The task is to determine the pressure that brings the minimum direct gap of Sc2TaNbO8 (Pnc2) to 3.172 eV, allowing a deviation of 0.006 eV. Each run is a PBEsol calculation in CP2K. These calculations start from structures relaxed with r2SCAN. Consider only 0, 4, 8, 12 and 16 GPa, since runs at any other setting are not possible here.

A first calculation at 12 GPa gives 3.218 eV.

This is too high. One run does not show which direction lowers the value, so a second run is made at 16 GPa. It gives 3.239 eV.

Drawing a straight line through the last two results puts the target near 3.2 GPa. The closest setting available is 4 GPa. It gives 3.169 eV.

The tolerance is satisfied, and the search is complete.